The density of PdPtSi (Amm2) depends on the share of Pt replaced by Ni. We seek the setting that gives 8.37 g/cm³, within 0.20 g/cm³, using calculations with r2SCAN in VASP. Only the settings 0, 33.3, 66.7 and 100 % may be used for runs. Intermediate values are not accessible.

We begin at 66.7 %, which yields 9.83 g/cm³. The result lies above the target. To learn in which direction to move, we make a second run at 100 % and obtain 8.38 g/cm³. The result is within the tolerance, so the target of 8.37 g/cm³ is met and no further runs are needed.